Search over strain along [100] under uniaxial stress for a target volume per atom of CuAg5Sn2 (Pmm2)

To find the strain along [100] under uniaxial stress giving CuAg5Sn2 (Pmm2) a volume per atom of 18.142 Å³ (tolerance 0.010 Å³), a series of r2SCAN calculations was run in the unnamed plane-wave code. Settings other than -3, -1.5, 0, +1.5 and +3 % cannot be run.

At -1.5 %, the calculated value is 18.029 Å³. Given that the present value is too low and that stretching a crystal usually gives it more volume, the appropriate next setting is 0 %. It gives 18.080 Å³. A linear estimate from the last two points puts the target near +1.8 %. The run at +1.5 %, the closest available setting, gives 18.145 Å³. This meets the target of 18.142 Å³ within the tolerance, and the search stops here.

All runs are summarised below in the order of execution.

```
strain (%)  volume per atom (Å³)
-1.5                      18.029
0                         18.080
1.5                       18.145
```